### Pressure as a route to a target density in CuSbSeO (R3m)

Task: find the pressure that gives CuSbSeO (R3m) a density of 6.8 g/cm³, within 0.1 g/cm³. The answer comes from PBE+D4 calculations done in CP2K. Only 0, 2, 4 and 8 GPa are possible as settings for the runs.

The first run, at 0 GPa, gives 6.2 g/cm³. The current result is too low, and pressure raises the density. The search therefore continues with 4 GPa, which gives 6.5 g/cm³.

By a linear estimate from the last two runs, the target lies at about 8.0 GPa. The next run uses the nearest setting, 8 GPa, and gives 6.8 g/cm³. That lies within the tolerance around the target of 6.8 g/cm³. The search stops here.